For GaIn3TeSe3 (P3m1), the strain along [0001] under uniaxial stress is sought at which the volume per atom comes to 30.1 Å³, with a tolerance of 0.1 Å³. The runs are PBE+D3(BJ) calculations performed in VASP. The available runs are restricted to -2, -1, 0, +1 and +2 %, and no intermediate settings can be computed.

The first run, at 0 %, gives 29.6 Å³.

The current value is too low. It is known that stretching a crystal usually gives it more volume. The search therefore moves to +2 %, which yields 30.1 Å³.

This value meets the target of 30.1 Å³ within the tolerance, and no further run is needed.